### Searching crystals of space group Ibam that contain sulfur for a given formation energy

Question: which of 8 crystals of space group Ibam that contain sulfur has a formation energy of −0.5132 eV/atom, within 0.0600 eV/atom? Formation energy was calculated one candidate at a time with PBE in VASP. For reference, here is the volume per atom of every candidate, taken from earlier calculations:

```
candidate   volume per atom (Å³)
KAuS5                       27.8
Na2CdAu4S4                  23.2
Sr2SI2                      40.8
Sr2SCl2                     33.9
Na2ZnS2                     21.6
Cs2CdAu4S4                  29.1
K2CdAu4S4                   26.0
Sr2SBr2                     36.6
```

Earlier results for crystals of space group Ibam that contain sulfur show that those with a larger volume per atom mostly have a lower formation energy. That guides the choice here.

The calculated formation energy of K2CdAu4S4, the first candidate, is −0.5913 eV/atom. The result is too low. Na2CdAu4S4, whose volume per atom is 23.2 Å³ and so smaller, gives −0.5028 eV/atom. This crystal meets the target within the tolerance. Total: two runs.